Using GPAW and PBE0@PBE, a series of runs was performed on GeS (single layer) to locate the share of S replaced by Te at which its band gap equals 2.402 eV within 0.070 eV. The geometries were taken from an earlier relaxation performed with PBE. The setting may take the values 0, 25, 50, 75 and 100 % and no others.

A first calculation at 50 % gives a value of 2.082 eV. This is below the target. Since a single run does not show which direction to take, a second run is made at 75 %, giving 1.932 eV. As the previous step moved away from the target, the search turns to 25 %, on the opposite side. The result is 2.376 eV. As this lies within the tolerance around the target value, 2.402 eV, the search stops here after three runs.